# Search over share of Ta replaced by V for a target longitudinal speed of sound in TaN (WC type)

Calculations with PBEsol in the unnamed code were used to determine at which share of Ta replaced by V the longitudinal speed of sound of TaN (WC type) comes to 7.79 km/s, within 0.20 km/s. Runs are available at 0, 33.3, 66.7 and 100 % and at no other settings, which means the setting in question can only be one of these.

A first calculation at 66.7 % yields 8.42 km/s.

As the result is too high and the direction of change is not yet known, the next run is placed at 0 %, which yields 6.81 km/s.

A straight line through the last two runs reaches the target at about 41 %, so the nearest available setting, 33.3 %, is taken next and gives 7.38 km/s.

Here the search stops short of success: the target 7.79 km/s lies between the results for 33.3 % and 66.7 %, with no setting in between, and neither result is within the tolerance. The closer one is 33.3 %, at 7.38 km/s, and linear interpolation suggests about 46 %.